Calculations with HSE06@PBE, run in GPAW, are used here to find which of 10 crystals of space group Pm has a minimum direct gap of 0.569 eV, within a tolerance of 0.100 eV, testing one candidate at a time. The crystal structures used here had been relaxed beforehand with a different method, rVV10. We already know the mean atomic mass of all candidates. The table lists it.

```
candidate     mean atomic mass (u)
WMo3O12                         41
Ge2Pb2TeSe2S                   110
Ge4TeSeSO                       68
GeSnTeSe                        99
Sn2Pb6Te3Se5                   141
Ge2Sn2TeSe2S                    88
Sn4TeSeSO                       91
WMoO6                           47
Pb4TeSeSO                      135
Sn4TeSeS2                       93
```

In earlier results for crystals of space group Pm, the mean atomic mass and the minimum direct gap have mostly moved in opposite directions, so that a higher mean atomic mass meant a smaller minimum direct gap. The search follows this trend.

First in line is Sn4TeSeS2, with a result of 1.053 eV. To bring the value down toward the target, we take Ge2Pb2TeSe2S, with a higher mean atomic mass of 110 u. Its result is 0.822 eV. A linear estimate from the two latest results suggests a mean atomic mass of roughly 129 u. Among those not yet tried, Pb4TeSeSO is nearest, with 135 u. Its result is 1.366 eV. Against expectation, the result for Pb4TeSeSO is further from the target than before. The mean atomic mass is only part of the story, and the search proceeds. To bring the value down toward the target, we take Sn2Pb6Te3Se5, with a higher mean atomic mass of 141 u. Its result is 0.607 eV. This is close enough to the target of 0.569 eV, so this crystal is the one the search was looking for, found after four runs.